Finding a crystal with the wanted formation energy among crystals that contain caesium

Using PBE in VASP 6.6.1, I went through 13 crystals that contain caesium one at a time to find one with a formation energy of -1.03 eV/atom, allowing 0.07 eV/atom. I already had the mean atomic mass for all candidates:

```
candidate,mean atomic mass (u)
Cs2WCl2F4 (P4/mmm),66.3
CsNaF3 (cubic perovskite),42.6
Cs3KAg2Bi2 (Pm),133.9
Cs2Se (Pnma),114.9
CsAgH4SO5 (Cm),29.7
CsInSO (Pmm2),73.9
Cs2TaNbO6 (Pmm2),63.6
Cs2LaAgCl6 (Fm-3m),72.5
CsSnPbCl5 (Fmmm),79.5
Cs4MnCoS4 (I222),77.4
CsInTeSe (Fmmm),113.6
CsRbSnBr6 (F-43m),90.7
CsCdF3 (cubic perovskite),60.5
```

Earlier results for crystals that contain caesium showed that those with a higher mean atomic mass mostly had a higher formation energy, so I used that to guide the choice.

I started with CsCdF3, which gave -2.45 eV/atom. The result was below the target, so the next candidate needed a higher mean atomic mass. I chose Cs2Se (114.9 u), which gave -1.06 eV/atom. Since that was close enough to -1.03 eV/atom, this crystal was the one sought.